I wanted to find the biaxial strain in the (001) plane at which the band gap of GaCuS2 (I-42d) reaches 2.11 eV, within 0.01 eV, using GLLB-SC calculations in GPAW. I took the structures from an earlier relaxation at the HSE06 level. Calculations can be carried out at -1.5, -0.75, 0, +0.75 and +1.5 % and at no other setting.

At −1.5 %, the first result was 2.27 eV.

Because the first result was too high at the extreme setting, only one side of the range is left to search. I took 0 % next and obtained 2.18 eV.

A straight line through the last two runs reaches the target at about +1.17 %. The nearest available setting is +1.5 %, which gave 2.11 eV.

The result lies within the tolerance of the target, so no further runs are needed.